**Tuning the volume per atom of AlGa3Cu4O8 (P-3m1) by biaxial strain in the (0001) plane**

For AlGa3Cu4O8 (P-3m1), I need the biaxial strain in the (0001) plane that brings the volume per atom to 10.867 Å³, within 0.040 Å³. The runs use PET-OMAD-S in UPET. Runs are possible at -2.4, -1.2, 0, +1.2 and +2.4 % only.

I begin with 0 % and get 10.660 Å³. Current result: too low. Because stretching a crystal usually gives it more volume, the next setting is +2.4 %. It gives 11.071 Å³. The last two points, joined by a straight line, put the target near +1.2 %. Closest available: +1.2 %. It gives 10.866 Å³. This result is within the tolerance, so no further runs are needed.